Our aim was to find a candidate among 12 oxygen-doped crystals with a substitution energy within 0.10 eV of −1.35 eV. The calculations were done one crystal at a time in Quantum ESPRESSO with PBEsol.

From earlier calculations we already know the change in volume per atom for every candidate. These values are shown here:

```
candidate  crystal structure                     defect  change in volume (%)
ZrHf3N4                Pm-3m  O-doped, cell of 32 atoms                  0.16
Ta2N               CdI2 type  O-doped, cell of 27 atoms                  0.17
TaInS2                 P-6m2  O-doped, cell of 36 atoms                 −1.25
InAlN2                  P3m1  O-doped, cell of 36 atoms                  0.73
Sc5AlN6                 P2/m  O-doped, cell of 24 atoms                 −0.52
Hf2Ti3N5                C2/m  O-doped, cell of 30 atoms                  0.26
MoN                   P6_3mc  O-doped, cell of 32 atoms                  0.16
CrN                   I4/mmm  O-doped, cell of 32 atoms                  0.56
Fe23B6                 Fm-3m  O-doped, cell of 29 atoms                  1.07
BaSrBrN                  R3m  O-doped, cell of 28 atoms                 −1.42
Zr4HfN5                 Immm  O-doped, cell of 30 atoms                  0.04
Hf4CN2                 I-4m2  O-doped, cell of 35 atoms                  0.02
```

Our choice was guided by earlier results for oxygen-doped crystals, where those with a larger change in volume per atom mostly also have a higher substitution energy.

We started with O-doped TaInS2, which gives −1.57 eV. This is too low, so next we tried a crystal with a larger change in volume per atom: O-doped Hf4CN2, whose change in volume per atom is 0.02 %. It gives −1.50 eV. The result is too low. O-doped ZrHf3N4, with a change in volume per atom of 0.16 %, is a candidate with a larger change in volume per atom, and it gives −0.87 eV. Since this is too high, the next candidate should have a smaller change in volume per atom. We chose O-doped Zr4HfN5 (0.04 %) and got −1.35 eV. O-doped Zr4HfN5 gives −1.35 eV, which meets the target. Altogether this took four runs.